The task is to find, among 9 crystals of space group I-4m2 that contain nitrogen, one whose longitudinal speed of sound is 5.39 km/s to within 0.20 km/s. Each candidate is calculated in turn with r2SCAN in VASP.

The mean atomic mass of all candidates is known beforehand and is given in the table.

| candidate | mean atomic mass (u) |
|---|---|
| AlGa2N3 | 34.74 |
| Al3P2N | 26.15 |
| AlIn2N3 | 49.77 |
| ScAl2N3 | 23.49 |
| GaB2PN2 | 25.06 |
| In3As2N | 84.72 |
| Ga3As2N | 62.17 |
| Al4GaAs3N2 | 43.04 |
| Al3As2N | 40.80 |

Earlier results for crystals of space group I-4m2 that contain nitrogen suggest a trend: a higher mean atomic mass usually comes with a lower longitudinal speed of sound. The choice of candidates follows this trend. The search starts at Al3As2N, and the longitudinal speed of sound we obtain is 6.79 km/s. To bring the result down, we pick a crystal with a higher mean atomic mass, namely AlIn2N3 at 49.77 u. The calculation gives 6.54 km/s. Since we are above the target, we move to a higher mean atomic mass. The candidate is Ga3As2N (62.17 u), and it gives 5.40 km/s. This crystal meets the target of 5.39 km/s within the tolerance, so it is the one we were looking for. The search took three runs.